The task is to find the share of Mo replaced by Nb that brings the mean nearest-neighbour distance of MoN (NiAs type) to 2.1858 Å. A deviation of up to 0.0030 Å is accepted. We use PBEsol in the unnamed code. The calculations can be done at 0, 33.3, 50, 83.3 and 100 % only.

At 100 %, the first run yields 2.2196 Å. The search started from an extreme setting. That run gave a value that was too high. All remaining settings therefore lie on one side. The next choice was 50 %, which gave 2.1838 Å. This is within the tolerance, and the search ends.